The aim was to find which of 13 crystals of space group Im-3m had a Debye temperature of 130.89 K, within 10.00 K. The Debye temperature was calculated for one candidate at a time with PET-OMAD-S in UPET 0.3.1. The mean nearest-neighbour distance of each candidate was known from earlier calculations and is listed below.

```
candidate  mean nearest-neighbour distance (Å)
YSc3Ag4                                   2.97
Al4Ni3Pt                                  2.53
Ti4Fe3Re                                  2.57
Al4Ru3Os                                  2.58
LiSc3Pd4                                  2.78
Al4Co3Os                                  2.49
Re3MoO12                                  1.87
Al3GaIr4                                  2.59
Cs4IBr3                                   3.74
Y4Cu3Ir                                   2.95
Sc3AlIr4                                  2.72
Sc3ZrRu4                                  2.75
AlGa3Ir4                                  2.61
```

The choice of candidates followed a trend seen in earlier results for crystals of space group Im-3m: where the mean nearest-neighbour distance was larger, the Debye temperature was mostly lower.

Candidate 1, YSc3Ag4, gave a Debye temperature of 257.98 K. Since the value exceeded the target, Cs4IBr3 was chosen for its larger mean nearest-neighbour distance of 3.74 Å. Its result was 129.96 K. This was the crystal sought, and the search for 130.89 K ended after two runs.